We look for the strain along [100] under uniaxial stress at which the mean nearest-neighbour distance of Ti4Si3Ge (P2/m) reaches 2.605 Å within 0.001 Å, and answer this with r2SCAN calculations in VASP. The available settings are 0, +1.5, +3 and +4.5 %, and no others.

Our first run uses 0 % and returns 2.614 Å. A first result above the target at the outermost setting leaves only one direction open. The search therefore turns to +3 % and finds 2.597 Å. From a linear estimate through the last two runs, the target lies at about +1.6 %. The closest setting we can use is +1.5 %, which gives 2.605 Å. The value falls within the tolerance, and the search concludes here.